To identify which of 12 point defects in crystals that contain mercury reaches a maximum gap near the Fermi level of 0.839 eV within 0.060 eV, the maximum gap near the Fermi level is calculated candidate by candidate with PBE as implemented in VASP. Earlier calculations provide the distance to the site's neighbours for each candidate, as summarized below.

```
candidate,crystal structure,defect,mean distance to neighbours (Å)
HgZnTe2,P3m1,11.1% Bi,3.04
MgHgS2,P-4m2,"Au-doped, cell of 32 atoms",2.50
ZnHgS2,Cm,"Cd-doped, cell of 36 atoms",2.59
CsHgF3,cubic perovskite,"Ca-doped, cell of 35 atoms",2.28
Zn3HgS4,P3m1,"6.25% Br, +0.75% biaxial strain in the (0001) plane",2.86
Cd2HgSeS2,P3m1,"P-doped, cell of 36 atoms",2.52
ZnHgC2O6,R-3,"Bi-doped, cell of 40 atoms",2.42
Na2HgO2,I4/mmm,"Li-doped, cell of 25 atoms",2.33
CuHgSBr,Pmma,25% Se,2.47
Al2HgS4,spinel,6.25% Co,2.32
CdHgTeS,P2,"Sb-doped, cell of 24 atoms",2.87
Mg2Hg2Te3Se,Pmm2,8.33% Sb,2.78
```

Earlier results for point defects in crystals that contain mercury show that those with a larger distance to the site's neighbours mostly have a smaller maximum gap near the Fermi level. This trend was used to guide the choice of candidates.

The first candidate is P-doped Cd2HgSeS2, for which a maximum gap near the Fermi level of 0.206 eV is obtained.

To raise the result, a crystal with a smaller distance to the site's neighbours is selected: Al2HgS4 with 6.25% Co (2.32 Å). Its calculation yields 1.335 eV.

A straight-line estimate through the latest two results gives a distance to the site's neighbours of about 2.41 Å. Of the candidates not yet calculated, Bi-doped ZnHgC2O6 lies nearest, at 2.42 Å, and yields 1.669 eV.

The value for Bi-doped ZnHgC2O6 does not follow the rule of thumb and lies further from the target. Other factors besides the distance to the site's neighbours must therefore play a role, and the search goes on. To lower the result, a crystal with a larger distance to the site's neighbours is selected: Au-doped MgHgS2 (2.50 Å). Its calculation yields 0.801 eV.

The target of 0.839 eV is reached within the tolerance, and the search was completed after four runs with this crystal.